Search over 9 films that contain tungsten for a density of states near the Fermi level of 0.347 states/eV per atom within 0.030 states/eV per atom. Method: PBE in the unnamed code, one candidate per run.

Each candidate's mean nearest-neighbour distance, taken from earlier calculations, is listed below.

| candidate | crystal structure | film | mean nearest-neighbour distance (Å) |
|---|---|---|---|
| TaW2Mo4(001) | – | 10 Å, Ta at the surface | 2.66 |
| NbWMo2(010) | Cmm2 | 6.8 Å | 2.72 |
| Ti3WC4(11-20) | R-3m | 7.7 Å | 2.08 |
| HfWN2(11-20) | P-6m2 | 4.4 Å | 2.10 |
| WO2(100) | rutile | 10.0 Å | 1.94 |
| Tl2WCl6(110) | Fm-3m | 10.7 Å | 2.59 |
| CoWP(001) | Pnma | 10.1 Å | 2.26 |
| WMoN(110) | Imma | 4.5 Å | 1.99 |
| WMoC(100) | I-4m2 | 4.3 Å | 2.12 |

For films that contain tungsten, earlier results link a larger mean nearest-neighbour distance mostly to a higher density of states near the Fermi level. The next candidate is picked accordingly.

The first candidate is HfWN2(11-20), with a density of states near the Fermi level of 0.796 states/eV per atom. Too high. Next is WO2(100), whose mean nearest-neighbour distance is smaller (1.94 Å). Result: 0.350 states/eV per atom. So this crystal is the one sought.